### Formation energy across crystals of space group Cmcm that contain vanadium: a screening study

Which of the 8 crystals of space group Cmcm that contain vanadium reaches a formation energy of 0.13 eV/atom, within 0.03 eV/atom? To answer this, HSE06 calculations in the unnamed plane-wave code are run for one candidate at a time.

The table below lists the mean nearest-neighbour distance for each candidate, taken from earlier calculations.

| candidate | mean nearest-neighbour distance (Å) |
|---|---|
| VGa | 2.54 |
| V3Ru | 2.52 |
| Ti2V | 2.62 |
| NbV2C | 2.23 |
| MgVO3 | 1.82 |
| TiV2C | 2.20 |
| VB | 2.00 |
| ZrV2C | 2.27 |

For crystals of space group Cmcm that contain vanadium, earlier results point to a link: a larger mean nearest-neighbour distance usually comes with a higher formation energy. The search uses this as a guide.

The first candidate is VGa, with a formation energy of -0.21 eV/atom. The value lies below the target, so the search turns to a larger mean nearest-neighbour distance and takes Ti2V, at 2.62 Å. This gives 0.12 eV/atom. Its value matches the target of 0.13 eV/atom within the tolerance, so the search ends here.